Searching crystals that contain fluorine for a target elastic constant C11

The elastic constant C11 of 9 crystals that contain fluorine is calculated one by one with PBE+D3 in SIESTA 5.4.2 until one comes within 3 GPa of 44 GPa.

Earlier calculations give the following volume per atom for each of the candidates.

```
candidate,volume per atom (Å³)
CsNaF2 (P4/mmm),22.36
CsRbF2 (P4/mmm),25.48
CsAgF2 (P4/mmm),21.90
CsKF2 (P4/mmm),24.17
Cs2GeF6 (Fm-3m),20.48
RbMgF3 (cubic perovskite),14.10
RbCaF3 (cubic perovskite),18.27
MgZnPF (P-6m2),17.55
BaCaCl2F2 (R3m),23.50
```

Since earlier results for crystals that contain fluorine show that those with a larger volume per atom mostly have a lower elastic constant C11, the volume per atom of each candidate offered a guide to where its elastic constant C11 would lie.

The first candidate is BaCaCl2F2, and its elastic constant C11 comes out as 63 GPa. The result is too high. Turning to a larger volume per atom, the next candidate is CsRbF2 (25.48 Å³), which gives 37 GPa. According to a straight line through the last two results, a volume per atom of about 24.95 Å³ should meet the target. The closest of the remaining crystals is CsKF2, with 24.17 Å³, which gives 45 GPa. With this, the search has found the crystal it was looking for after three runs.